Matching a given change in volume per atom among niobium-doped crystals

Among 9 niobium-doped crystals, the one with a change in volume per atom of −0.5 %, within 0.1 %, is sought. Candidates are calculated one after another with PBEsol, using Quantum ESPRESSO.

Values of distance to the site's neighbours from earlier calculations are available for all candidates and are given below.

| candidate | crystal structure | defect | mean distance to neighbours (Å) |
|---|---|---|---|
| ZrHfTiN3 | P3m1 | Nb-doped, cell of 24 atoms | 2.21 |
| TiAu2 | I4/mmm | Nb-doped, cell of 27 atoms | 2.82 |
| TaW2MoN4 | P-3m1 | Nb-doped, cell of 32 atoms | 2.22 |
| TlW6O18 | P6mm | Nb-doped, cell of 25 atoms | 1.98 |
| HfMo2 | cubic Laves | Nb-doped, cell of 24 atoms | 3.13 |
| ZrZn2 | cubic Laves | Nb-doped, cell of 24 atoms | 3.01 |
| Ti3GeC2 | P6_3/mmc | Nb-doped, cell of 48 atoms | 2.20 |
| TiS2 | I4_1/amd | Nb-doped, cell of 24 atoms | 2.44 |
| IrRuO4 | Cmmm | Nb-doped, cell of 24 atoms | 1.98 |

Earlier results for niobium-doped crystals show that a larger distance to the site's neighbours mostly goes with a smaller change in volume per atom. This tendency guided the choice of candidates.

The first calculation, for Nb-doped Ti3GeC2, yields a change in volume per atom of 0.4 %.

Since the result is too high, Nb-doped TiS2 is chosen next for its larger distance to the site's neighbours of 2.44 Å. Its calculated value is −0.5 %.

As the result lies within the tolerance, the search ended with this crystal.